## Selecting from crystals that contain manganese by their net spin moment per atom

Here we search among 8 crystals that contain manganese for one with a net spin moment per atom of 0.479 μB, within 0.040 μB. Each candidate is calculated in turn with RPBE in GPAW 26.7.0. We took the crystal structures as relaxed beforehand with LDA.

From earlier calculations, the density of states near the Fermi level of each candidate is already known, and the table below lists these values.

<table>
<tr><th>candidate</th><th>DOS within 0.2 eV of the Fermi level (states/eV per atom)</th></tr>
<tr><td>MnPd3 (Cu3Au type)</td><td>0.94</td></tr>
<tr><td>MnPt3 (Cu3Au type)</td><td>0.80</td></tr>
<tr><td>MgMn2BiSb (P3m1)</td><td>0.94</td></tr>
<tr><td>MnNi3 (Cu3Au type)</td><td>1.06</td></tr>
<tr><td>BaMn2BiSb (P3m1)</td><td>0.34</td></tr>
<tr><td>LaMn2BiSb (P3m1)</td><td>0.58</td></tr>
<tr><td>MnZn3 (Cu3Au type)</td><td>0.50</td></tr>
<tr><td>MnGe (P2_13)</td><td>0.92</td></tr>
</table>

For crystals that contain manganese, earlier results suggest that the net spin moment per atom is mostly larger where the density of states near the Fermi level is higher. We let this guide the search. We start with MnPt3, which gives 1.045 μB. To bring the result down, we choose MnZn3, whose density of states near the Fermi level is lower at 0.50 states/eV per atom. The calculation gives 0.492 μB. Its value matches the target of 0.479 μB within the tolerance, so this is the crystal the search was meant to find.